The aim is to find the biaxial strain in the (001) plane that brings the density of GeSn5 (F222) to 7.42 g/cm³, within 0.01 g/cm³. Each run is a PBEsol calculation in VASP 6.6.1. For reference, the available settings are -3, -2, -1 and 0 %, and no others.

We begin at 0 %, which gives 7.25 g/cm³. It is known that stretching a crystal usually lowers its density. With the current value too low, the next setting to try is −1 %, which yields 7.34 g/cm³.

From the last two runs, a linear estimate gives roughly −1.9 %. The next run is at −2 %, the nearest available setting, with a result of 7.42 g/cm³. This lies within the tolerance, so the search ends after three runs.